# A target Debye temperature among crystals that contain lithium

Among 15 crystals that contain lithium, the aim is to find one with a Debye temperature of 240.96 K, within 9.00 K. The Debye temperature is calculated with SevenNet-l3i5+D3(BJ) in SevenNet 0.13.0, one candidate at a time.

The table below lists the volume per atom for each candidate. These values come from earlier calculations.

<table>
<tr><th>candidate</th><th>structure</th><th>volume per atom (Å³)</th></tr>
<tr><td>Li2C2SN2O</td><td>Pm</td><td>14.74</td></tr>
<tr><td>LiCdN</td><td>P2_1/c</td><td>13.41</td></tr>
<tr><td>Li4Ta3NbO12</td><td>R3</td><td>10.66</td></tr>
<tr><td>Li2Ga2SeS3</td><td>C2</td><td>20.17</td></tr>
<tr><td>Li2Ga2Se3S</td><td>C2</td><td>21.86</td></tr>
<tr><td>LiGaSe2</td><td>I-42d</td><td>22.76</td></tr>
<tr><td>Na3LiS4</td><td>P-3m1</td><td>19.40</td></tr>
<tr><td>Li2YBiS4</td><td>C2/m</td><td>20.03</td></tr>
<tr><td>LiGaSeS</td><td>I2_12_12_1</td><td>20.95</td></tr>
<tr><td>LiZnN</td><td>P2_1/c</td><td>10.86</td></tr>
<tr><td>Li9Bi2Sb</td><td>Immm</td><td>17.37</td></tr>
<tr><td>Li2SbOF5</td><td>P3_1</td><td>10.95</td></tr>
<tr><td>Li2AlGaGe2</td><td>R3m</td><td>17.51</td></tr>
<tr><td>LiAsO3</td><td>R-3c</td><td>10.82</td></tr>
<tr><td>Li8GeO6</td><td>R-3</td><td>7.95</td></tr>
</table>

Earlier results for crystals that contain lithium show that the volume per atom and the Debye temperature mostly move in opposite directions. This trend guides the choice of candidates.

1. For the first candidate, Li2Ga2SeS3, the Debye temperature is 289.17 K.
2. The result is above the target. Moving to a larger volume per atom leads to Li2Ga2Se3S, whose volume per atom is 21.86 Å³. The calculation gives 240.78 K.

It meets the target of 240.96 K within the tolerance. The search ends after two runs.